A search among crystals of space group P3m1 for a chosen minimum optical phonon frequency

The task is to identify, from 10 crystals of space group P3m1, a crystal whose minimum optical phonon frequency equals 39.93 cm⁻¹ within 6.00 cm⁻¹. I proceed candidate by candidate, calculating the minimum optical phonon frequency with PBE+rVV10L in VASP.

The following table shows the mean atomic mass for each candidate, known in advance.

| candidate | mean atomic mass (u) |
|---|---|
| Zn2BrN | 56.2 |
| GaAlN2 | 31.2 |
| ScAlN2 | 25.0 |
| Zn2TeSe | 84.3 |
| AlInSbAs | 84.6 |
| Zn2IN | 67.9 |
| Zn2NCl | 45.1 |
| AlBN2 | 16.5 |
| InAlN2 | 42.5 |
| Si5Sn | 43.2 |

My choice is guided by earlier results for crystals of space group P3m1, in which those with a higher mean atomic mass mostly show a lower minimum optical phonon frequency.

1. For Zn2IN, the first candidate, I obtain 61.55 cm⁻¹.
2. Too high. The next choice is therefore Zn2TeSe, with a higher mean atomic mass of 84.3 u. Its result is 40.76 cm⁻¹.

With 40.76 cm⁻¹, Zn2TeSe lies within the tolerance of the target, and the search ends after two runs.